This search runs through 12 crystals of space group R-3m, one calculation at a time, until one has a density of 5.8 g/cm³, within 0.5 g/cm³. All calculations use r2SCAN in VASP.

To guide the choice, the table below gives the mean atomic mass of each candidate, which is known in advance.

| candidate | mean atomic mass (u) |
|---|---|
| HfNbO4 | 55.90 |
| Ru2BC | 56.24 |
| AlGaRh2 | 75.63 |
| Li4BrN | 20.28 |
| Sc4Cu3AgO8 | 37.90 |
| Ag | 107.87 |
| GaIr | 130.97 |
| Sr4Ca | 78.11 |
| HfTiSi2 | 70.63 |
| Be2AlGaIr4 | 110.45 |
| Sc2AlIn2N5 | 41.66 |
| ZnP3 | 39.58 |

Earlier results for crystals of space group R-3m show that those with a higher mean atomic mass mostly have a higher density as well. This trend guides the choice among the candidates. First in line is ZnP3, with a result of 3.8 g/cm³. This is too low, so the next candidate should have a higher mean atomic mass: Ru2BC, with 56.24 u. It gives 9.3 g/cm³. A linear estimate from the two latest results suggests a mean atomic mass of roughly 45.64 u. Among those not yet tried, Sc2AlIn2N5 is nearest, with 41.66 u. Its result is 6.1 g/cm³. That result lies within the tolerance, which makes this crystal the one being sought. The search ends after three runs.